A search of films with (110) faces that contain arsenic for a specified electron affinity

Using PBEsol in VASP 6.6.1, the electron affinity is calculated for one candidate after another, in order to find which of 10 films with (110) faces that contain arsenic reaches 4.26 eV within 0.03 eV. For each candidate, the mean nearest-neighbour distance has already been calculated. The values are as follows.

```
candidate       crystal structure                     film  mean nearest-neighbour distance (Å)
Al2SbAs(110)                    –   9 Å, As at the surface                                2.522
Cd2As2O7(110)                   –   11 Å, O at the surface                                1.803
GaAs(110)                       –  10 Å, As at the surface                                2.443
Si4AsN3O2(110)                  –   9 Å, As at the surface                                1.729
In5As2P3(110)                   –  10 Å, As at the surface                                2.539
TiRhAs(110)                     –   8 Å, As at the surface                                2.446
Al7Sb2As5(110)                  –  14 Å, Sb at the surface                                2.466
BeSiAs2(110)                I-42d                    3.8 Å                                2.232
Ga2AsN(110)                     –    8 Å, N at the surface                                2.095
In2AsN(110)                     –    9 Å, N at the surface                                2.292
```

Among films with (110) faces that contain arsenic, the electron affinity has in earlier results mostly fallen as the mean nearest-neighbour distance rises, and the search is guided accordingly. Starting with BeSiAs2(110), the calculated electron affinity is 4.40 eV. The value is too high. Taking In2AsN(110) next, whose mean nearest-neighbour distance is 2.292 Å and thus larger, gives 4.70 eV. Against the rule of thumb, the result for In2AsN(110) lies further from the target. Evidently the mean nearest-neighbour distance does not account for everything, and the search goes on. To lower the result, the search moves to a larger mean nearest-neighbour distance: In5As2P3(110), with 2.539 Å, gives 4.07 eV. A straight line through the last two results puts the target at a mean nearest-neighbour distance of about 2.465 Å. Of the crystals left, Al7Sb2As5(110) comes nearest, with 2.466 Å. It gives 4.54 eV. The last two results suggest, by a linear estimate, a mean nearest-neighbour distance of about 2.509 Å. Al2SbAs(110) is closest among those left, at 2.522 Å. It yields 4.26 eV. This crystal therefore satisfies the condition, and the search ends after five runs.